Searching among crystals that contain antimony for a crystal with a chosen minimum direct gap

This search looks among 10 crystals that contain antimony for a minimum direct gap of 0.73 eV within 0.08 eV. Each candidate is calculated in turn with PBE+D3 in CP2K. Listed here is mean nearest-neighbour distance for the candidates, as found in earlier calculations.

| candidate | mean nearest-neighbour distance (Å) |
|---|---|
| BaCa2Sb2 (Cmc2_1) | 3.2113 |
| AlGaSbP (Pmm2) | 2.4827 |
| SrBiSbO6 (P312) | 2.1260 |
| Ba2SbPO6 (Fm-3m) | 2.0566 |
| BiSb3S6 (Cm) | 2.7059 |
| Al5Sb4P (R3m) | 2.5832 |
| Cd4B3SbO10 (Cm) | 1.6681 |
| Sb2Se3 (Pnnm) | 2.7139 |
| BiSb3S6 (R3m) | 2.7484 |
| Al3SbAs2 (I-4m2) | 2.5196 |

For crystals that contain antimony, earlier results indicate that minimum direct gap mostly falls where mean nearest-neighbour distance is larger. The search uses this to pick candidates.

Starting with Al3SbAs2, the calculation gives 1.14 eV. Too high. Next is Sb2Se3, whose mean nearest-neighbour distance of 2.7139 Å is larger, with a result of 0.24 eV. From the last two results, a straight line points to a mean nearest-neighbour distance of about 2.6081 Å. Closest to that is Al5Sb4P, with 2.5832 Å, which gives 0.26 eV. With three runs completed, the search comes to an end without finding the wanted crystal. Both the results and the rule behind the search point to a mean nearest-neighbour distance between 2.5196 Å and 2.5832 Å. Among the candidates not yet computed, none has a value in that interval. The best result remains Al3SbAs2's, with 1.14 eV.